### Searching crystals that contain tin for a wanted maximum zone-centre phonon frequency without LO shift

The task is to find a crystal with a maximum zone-centre phonon frequency without LO shift of 401.14 cm⁻¹ among 15 crystals that contain tin. A result within 20.00 cm⁻¹ counts. We run SevenNet-0 in SevenNet 0.13.0, one candidate at a time.

Each candidate's mean nearest-neighbour distance is known from earlier calculations. The table lists them.

| candidate | mean nearest-neighbour distance (Å) |
|---|---|
| CuAg2Sn (P2_1/m) | 2.78 |
| InNi3Sn3 (Cm) | 2.61 |
| Sr2NbSnO6 (P4/mmm) | 2.22 |
| Si3Ge2SnC2 (Pm) | 2.05 |
| SrMoSnO6 (P312) | 2.04 |
| GeSnSeS3 (Ima2) | 2.50 |
| MgZn2SnO4 (C2/m) | 2.14 |
| HfSnPb2O6 (R3m) | 2.14 |
| Si9Sn (I-4) | 2.38 |
| CoNi2Sn6 (I4/mmm) | 2.70 |
| Si3Ge5Sn2 (Imm2) | 2.48 |
| Ge2Sn4Te5Se (P3m1) | 2.97 |
| Zn3SnO4 (P3m1) | 2.03 |
| MoSn3TeS7 (R3m) | 2.54 |
| TiSnSeO2 (Pmm2) | 2.14 |

For crystals that contain tin, past results show a trend. When the mean nearest-neighbour distance is larger, the maximum zone-centre phonon frequency without LO shift is mostly lower. We let this guide the search. First up: InNi3Sn3. We get a maximum zone-centre phonon frequency without LO shift of 208.77 cm⁻¹. To bring the value up, the next candidate has a smaller mean nearest-neighbour distance: Si3Ge5Sn2 (2.48 Å). The result is 337.00 cm⁻¹. Fit a straight line to the last two points. The target falls at a mean nearest-neighbour distance of roughly 2.41 Å. We pick Si9Sn (2.38 Å), the nearest one left. We get 414.66 cm⁻¹. We have found the crystal we were looking for. The search is over.